## Which of the crystals of space group C2/m has the wanted shear modulus

Among 12 crystals of space group C2/m, we look for one with a shear modulus within 0.5 GPa of 20.5 GPa. Calculations with PBE+D3(BJ) in GPAW are run for one candidate at a time.

Earlier calculations give the formation energy of each candidate, as listed in the table below.

```
candidate     formation energy (eV/atom)
PtSnS4                            -0.520
InS                               -0.621
InTe                              -0.273
AlAgCl4                           -1.216
ZrHfSn2Se4S4                      -0.910
CaCdBr4                           -1.681
LiBiCl4                           -1.371
MgZnBr4                           -1.383
BiBr3                             -0.981
CaCdI4                            -1.412
CaCdCl4                           -1.870
ZnCdCl4                           -1.195
```

The choice is guided by earlier results for crystals of space group C2/m, in which a higher formation energy mostly comes with a higher shear modulus.

The first candidate is CaCdCl4, with a shear modulus of 10.0 GPa.

Too low. A higher formation energy should help, so the next candidate is ZnCdCl4, with a formation energy of -1.195 eV/atom. It gives 11.5 GPa.

To bring the value up, we pick a crystal whose formation energy is higher: PtSnS4, at -0.520 eV/atom. The result is 27.2 GPa.

The linear estimate from the last two results is a formation energy of about -0.808 eV/atom. Of the crystals left, ZrHfSn2Se4S4, at -0.910 eV/atom, is nearest, and it gives 19.6 GPa.

The value falls short of the target, which points to a crystal with a higher formation energy. InS has -0.621 eV/atom, and its calculation gives 20.4 GPa.

Its value matches the target of 20.5 GPa within the tolerance, and the search stops after five runs.